Elastic constant C44 screening across crystals of three elements

Among 14 crystals of three elements, a crystal with an elastic constant C44 of 60 GPa ± 2 GPa is sought. Candidates are calculated one by one with PBEsol in VASP. Values of the volume per atom from earlier calculations are given for each candidate in the table below.

| candidate | structure | volume per atom (Å³) |
|---|---|---|
| Ti3Rh2Mo | P4/mmm | 14.71 |
| Ga2In3P5 | I-4m2 | 23.18 |
| CaBe2As2 | P-3m1 | 17.31 |
| CdSiP2 | I-42d | 20.95 |
| ZnAgPt2 | P4/mmm | 14.93 |
| HfNiSi | half-Heusler | 15.60 |
| Mg3GaAs | Pm-3m | 24.63 |
| PbZrO3 | cubic perovskite | 14.22 |
| HfRh3B | Pm-3m | 13.54 |
| AlFe3B | Pm-3m | 10.77 |
| Hf2AlN | R-3m | 15.44 |
| MgSnN2 | I-42d | 13.95 |
| MnNiSb | half-Heusler | 16.43 |
| LaYS3 | P3m1 | 23.99 |

Earlier results for crystals of three elements show that those with a larger volume per atom mostly have a lower elastic constant C44. This guides the choice of candidates.

Starting with HfRh3B gives 95 GPa. Too high. Moving to a larger volume per atom, CdSiP2 (20.95 Å³) is calculated next and gives 54 GPa. Since the result falls short of the target, the search turns to CaBe2As2, whose volume per atom is smaller, at 17.31 Å³. Its result is 36 GPa. With CaBe2As2, the result moved away from the target instead of toward it. The volume per atom alone does not decide, and the search is continued. Since the result falls short of the target, the search turns to MgSnN2, whose volume per atom is smaller, at 13.95 Å³. Its result is 96 GPa. A straight line through the previous two results gives a volume per atom of about 15.97 Å³ for the target. Next is HfNiSi (15.60 Å³), the nearest remaining, with 95 GPa. Since the result exceeds the target, the search turns to MnNiSb, whose volume per atom is larger, at 16.43 Å³. Its result is 60 GPa. This crystal satisfies the tolerance for the target value 60 GPa, which ends the search after six runs.